# Locating the biaxial strain in its plane at which GaTe (single layer) attains a target mean nearest-neighbour distance

This study identifies, by calculation, the biaxial strain in its plane required for the mean nearest-neighbour distance of GaTe (single layer) to equal 2.594 Å within 0.001 Å. All runs use PET-OMat-S as implemented in UPET. The search is restricted to the discrete settings -0.75, 0, +0.75 and +1.5 %.

The first calculation, at 0 %, gives 2.588 Å. The result to date is too low. It is established that stretching a crystal usually moves its atoms apart, so the search continues with +1.5 %, for which a value of 2.600 Å is obtained.

A linear estimate from the two latest runs gives approximately +0.75 %. Running at the nearest available setting, +0.75 %, yields 2.594 Å. The result agrees with 2.594 Å to within the tolerance, so the search ends here, after three runs in total.